**A target density among crystals of space group P-1**

Using LDA in the unnamed plane-wave code, candidates from 8 crystals of space group P-1 are calculated one after the other until one has a density within 0.200 g/cm³ of 2.499 g/cm³.

Candidates and their known mean atomic mass:

```
candidate    mean atomic mass (u)
Re                          186.2
Ti                           47.9
N                            14.0
SiO2                         20.0
AlCu                         45.3
Mg3Si4H2O12                  18.1
C                            12.0
Ge                           72.6
```

Earlier results for crystals of space group P-1 show that those with a higher mean atomic mass mostly have a higher density. This guides the choice among the candidates.

A first calculation on N returns 1.204 g/cm³. Since this falls short, a candidate with a higher mean atomic mass is chosen: SiO2 (20.0 u), which returns 2.464 g/cm³. This is the crystal we were looking for, so the search stops here.